Target: a density of 10.315 g/cm³, within 0.300 g/cm³, among 12 crystals that contain hydrogen. Each candidate is calculated in turn with PBE in the unnamed code. Known values of mean atomic mass for all candidates are given in the following table.

| candidate | structure | mean atomic mass (u) |
|---|---|---|
| Ba3SrH6Se12N2 | P-6 | 62 |
| KAgHN | R3m | 40 |
| NaVH3O | P-1 | 15 |
| AuHO | Fddd | 71 |
| Fe2P3H3O9 | P6_3/m | 21 |
| Ta2H | C2/m | 121 |
| LiNbSbHO6 | R3 | 32 |
| InHO | Fddd | 44 |
| LiTa2HO6 | R3 | 47 |
| AlHO2 | Pmn2_1 | 15 |
| CuAsH2O4 | Pna2_1 | 26 |
| LuHO2 | Pmn2_1 | 52 |

For crystals that contain hydrogen, earlier results link a higher mean atomic mass to a higher density in most cases. The choice of candidates follows that trend. The first candidate is NaVH3O, and its density comes out as 2.337 g/cm³. That is too low, so a crystal with a higher mean atomic mass is next: AuHO, with a mean atomic mass of 71 u. It gives 10.217 g/cm³. Since this crystal fits, the search stops after two runs.